### The number of layers at which BN (R3m) reaches a chosen minimum direct gap

At which number of layers does the minimum direct gap of BN (R3m) come to 4.22 eV, within 0.02 eV? This is determined here with PBE calculations carried out in GPAW 26.7.0. The geometries were taken from an earlier relaxation with rev-vdW-DF2. It should be kept in mind that the runs are restricted to the settings 1, 2, 3 and 4 layers.

The search begins at 1 layer, where the result is 4.67 eV. The search began at one of the two extreme settings, and the value obtained there was too high. This leaves only the settings on a single side as options, and 2 layers was run next. It gave 4.51 eV.

Since the target has not yet been reached but the direction is correct, the next calculation goes further, to 3 layers, and gives 4.37 eV. The last step went in the right direction but not far enough, so the next run is made further on, at 4 layers. It gives 4.23 eV. This is within the tolerance, and the search ends here after four runs.